Finding the biaxial strain in the (001) plane at which WMoO6 (Pmm2) reaches a target minimum direct gap

We sought the biaxial strain in the (001) plane at which the minimum direct gap of WMoO6 (Pmm2) reaches 0.772 eV, within 0.010 eV, using PBE calculations in GPAW 26.7.0. Only the settings -2.4, -1.2, 0 and +1.2 % are accessible in the present set of runs.

At −2.4 %, the initial calculation yields 0.898 eV.

0 % was tried next, because the first run, made at the end of the range of settings, gave a value that was too high and left candidates on one side only. It gave 0.681 eV.

From a straight line through the two most recent points, the target lies at roughly −1.0 %. At −1.2 %, the closest setting available, we obtain 0.769 eV.

This lies within the tolerance, and the search for 0.772 eV ended after three runs.